At which biaxial strain in the (100) plane does the Fermi velocity of ScGe (Cmcm) reach 4.34 ×10⁵ m/s, within 0.01 ×10⁵ m/s? This is determined here through PBE calculations in FLEUR MaX-R8.1. The geometries were not optimised in these runs but taken from relaxations performed with PBEsol. The admissible settings are limited to -1, -0.5, 0, +0.5 and +1 %.

Starting at 0 %, the value obtained is 4.40 ×10⁵ m/s. The first value lies above the target. To determine which way to proceed, a second calculation is made at -0.5 %, giving 4.43 ×10⁵ m/s. From the last two runs, a linear estimate puts the target at approximately +1.00 %. The nearest setting that can be used is +1 %, which gives 4.34 ×10⁵ m/s. With this result inside the tolerance, the search stops.